A search of crystals of space group P3m1 for a given longitudinal speed of sound

The target is a longitudinal speed of sound of 6.0 km/s, within 0.1 km/s. The candidates are 12 crystals of space group P3m1. They are calculated one after the other with HSE06 in the unnamed code.

We start from earlier calculations of the volume per atom. The table gives it for every candidate.

```
candidate   volume per atom (Å³)
ZrCdN2                    13.765
HfTa2SiC4                 13.475
MgZnO2                    11.873
ZrCuN2                    11.954
Al2GaSbAs2                24.988
WMoN2                     11.541
ScAgS2                    21.013
ZrZnN2                    12.245
VMoSi2C4                  10.980
MgHfN2                    12.411
GaB2SbAs2                 18.019
Ta2NbSiC4                 13.027
```

Among crystals of space group P3m1, those with a larger volume per atom mostly have a lower longitudinal speed of sound. We use this trend to choose the next candidate.

The search begins with ZrCdN2. The result is 6.2 km/s. This is too high. The next candidate should have a larger volume per atom. GaB2SbAs2, at 18.019 Å³, gives 6.0 km/s. Its result lies within the tolerance of the target value, 6.0 km/s. This crystal is the one sought.